Search over biaxial strain in its plane for a chosen mean nearest-neighbour distance of GePbSe2S2 (single layer)

This section looks for the biaxial strain in its plane that gives GePbSe2S2 (single layer) a mean nearest-neighbour distance of 2.557 Å, within 0.001 Å. All runs use PBE in GPAW. Calculations are available only at 0, +0.8, +1.6 and +2.4 %.

The search starts at +2.4 %. The result is 2.584 Å. A result that is too high calls for a change of setting. The change is chosen because stretching a crystal usually moves its atoms apart. +0.8 % is taken next. It yields 2.566 Å. A linear estimate gives about 0.00 %. The run is made at 0 %, as close as the settings allow. The result is 2.557 Å. This value is close enough to the target. The search is complete.